## Finding the strain along [100] under uniaxial stress that gives AlB5P6 (Cm) a chosen minimum direct gap

We want to find the strain along [100] under uniaxial stress at which AlB5P6 (Cm) has a minimum direct gap of 1.585 eV, give or take 0.020 eV. To do so, we run calculations with GFN1-xTB in tblite. It helps to keep in mind that the calculations cover just -1.6, -0.8, 0, +0.8 and +1.6 %, and nothing beyond these settings.

At 0 %, the starting point, the result is 1.714 eV.

The value is above the target, but from one run we cannot yet tell which way the setting should change. A second run at +0.8 % gives 1.630 eV.

Following a straight line through the latest two runs leads to roughly +1.23 %. At +1.6 %, the closest setting, the value is 1.520 eV.

Two adjacent settings, +0.8 % and +1.6 %, produce results on opposite sides of 1.585 eV, but both are too far from it to count. The search therefore finds no suitable setting. The closest result belongs to +0.8 %, at 1.630 eV, and linear interpolation between the two puts the target near +1.13 %.